This entry seeks, among 13 films with (110) faces, one with an electron affinity of 2.80 eV, within 0.10 eV. The electron affinity is calculated for one candidate at a time with PBEsol in VASP 6.6.1. Earlier calculations give the band gap of each candidate, as listed below.

```
candidate       crystal structure                    film  band gap (eV)
Ba2YNbO6(110)               Fm-3m                   6.0 Å            2.4
Ti2SnBrN3(110)             P4/mmm                   4.3 Å            0.4
CsI(110)                CsCl type                   9.6 Å            3.4
Cs2NaFeF6(110)              Fm-3m                  12.3 Å            0.9
GaInP2(110)                Pmn2_1                   7.1 Å            1.0
MgCdSe2(110)                I-42d                   8.5 Å            2.0
SnO2(110)                  rutile                  16.8 Å            0.7
RbCl(110)               CsCl type                  13.7 Å            4.3
InAgS2(110)                 I-42d                   4.1 Å            2.0
LaTaN2O(110)                 Fmmm                   5.6 Å            2.0
Si2N2O(110)                Cmc2_1                  18.8 Å            3.8
Zn5S3O2(110)                    –  10 Å, O at the surface            1.2
HfTiO4(110)                Pmc2_1                  10.7 Å            3.1
```

Earlier results for films with (110) faces show that those with a larger band gap mostly have a smaller electron affinity. This guides the choice among the candidates.

The first candidate is RbCl(110), with an electron affinity of 1.16 eV. Since the result falls short of the target, HfTiO4(110) follows, its band gap being smaller at 3.1 eV. The result is 4.27 eV. Linear estimate: a band gap near 3.7 eV. The closest remaining candidate is Si2N2O(110), at 3.8 eV, with a result of 3.00 eV. No match was found. Judging by the results gathered and the rule used to steer the search, the expected band gap lies between 3.8 eV and 4.3 eV, but none of the candidates not yet tried falls within it. Of the crystals computed, Si2N2O(110) came closest, at 3.00 eV.